### Target lattice parameter b of In8Se5S3 (single layer): scan over share of In replaced by Ga

The lattice parameter b of In8Se5S3 (single layer) was to be brought to 13.01 Å, within 0.05 Å, by choice of the share of In replaced by Ga. The runs used MACE-MPA-0 in MACE. Only the settings 0, 25, 50, 87.5 and 100 % were available for the runs.

The first run, at 0 %, gave 14.01 Å. With the first run already at the end of the available settings and its result too high, only one side was left to search. The run at 25 % followed and gave 13.78 Å. This moved toward the target without reaching it, so the search went further, to 50 %, which gave 13.57 Å. The last step had gone the right way but not far enough, so the next run was made further on, at 87.5 %. It gave 13.18 Å. The right way, but not far enough: a run at 100 %, further along, gave 12.98 Å. This was within the tolerance, and the search ended after five runs.

All runs described above are listed below in the order in which they were made.

```
share replaced (%)  b (Å)
0                   14.01
25                  13.78
50                  13.57
87.5                13.18
100                 12.98
```